In this exercise, the share of S replaced by Se is varied until the density of HgS (zinc blende) equals 7.81 g/cm³ within 0.02 g/cm³. The values are calculated with PBEsol using VASP 6.6.1. Only the settings 0, 25, 50, 75 and 100 % may be used for runs. Intermediate values are not accessible.

The calculation at 75 %, our starting point, gives 7.91 g/cm³. This value is too high. One run alone cannot show which way to go, so we next calculate at 25 %, with the result 7.70 g/cm³. A linear estimate from the last two results places the target near 51 %. We therefore run at 50 %, the nearest setting available, and obtain 7.81 g/cm³. This lies within the tolerance of the target, and the search ends here after three runs.

The following table gathers the runs just described, arranged in the order in which they were performed.

| share replaced (%) | density (g/cm³) |
|---|---|
| 75 | 7.91 |
| 25 | 7.70 |
| 50 | 7.81 |